### ZnCdSeS (P3m1): setting the minimum direct gap by adjusting the strain along [0001] under uniaxial stress

You wanted to know what strain along [0001] under uniaxial stress brings the minimum direct gap of ZnCdSeS (P3m1) to 0.605 eV, give or take 0.006 eV. I ran LDA calculations in CP2K to find out. The calculations can only be run at -2.4, -1.6, -0.8 and 0 %.

At 0 %, the starting point, the result was 0.489 eV. The first run used a setting at one end of the range, and its result was too low. That leaves only the settings on one side, so I tried -0.8 % next, which gave 0.529 eV. A straight line through the last two runs reaches the target at about -2.32 %. The nearest available setting is -2.4 %, which gave 0.607 eV. That falls within the tolerance, so no further runs were needed.